Adjusting strain along [11-20] under uniaxial stress to reach a chosen transverse strain for GeSeS (P3m1)

This search looks for the strain along [11-20] under uniaxial stress giving GeSeS (P3m1) a transverse strain of -0.75 %, with a tolerance of 0.07 %. Each run is a PBE+D3(BJ) calculation in the unnamed plane-wave code. We can run at -2, -1, +1 and +2 % and at no other settings.

Starting at -2 %, the result is 0.67 %. Because a crystal that is stretched in one direction usually shrinks across it, and the current value is too high, +1 % is the setting to try next. It gives -0.36 %.

Drawing a straight line through the last two points puts the target near +2.1 %. We run the nearest available setting, +2 %, and get -0.70 %. Inside the tolerance, so no further runs are needed. Three runs in all.

Full list of runs, earliest at the top:

| strain (%) | transverse strain (%) |
|---|---|
| -2 | 0.67 |
| 1 | -0.36 |
| 2 | -0.70 |